We search for the biaxial strain in its plane at which the ionisation energy of ZrTiSnSe6 (single layer) equals 5.89 eV within 0.02 eV, using r2SCAN in the unnamed plane-wave code. Runs can only be done at -1.2, 0, +1.2 and +2.4 %. Nothing in between is available.

The search begins at +1.2 %, with a result of 6.12 eV.

This is too high, and a single run does not show which way to go. A second run at 0 % gives 6.02 eV.

The linear estimate from the last two runs puts the target near -1.6 %. We run at -1.2 %, the closest setting, and obtain 5.90 eV.

The target of 5.89 eV is met within the tolerance, and the search finishes after three runs.

Each run described in this section is given in the table, ordered by when it was made.

```
strain (%),ionisation energy (eV)
1.2,6.12
0,6.02
-1.2,5.90
```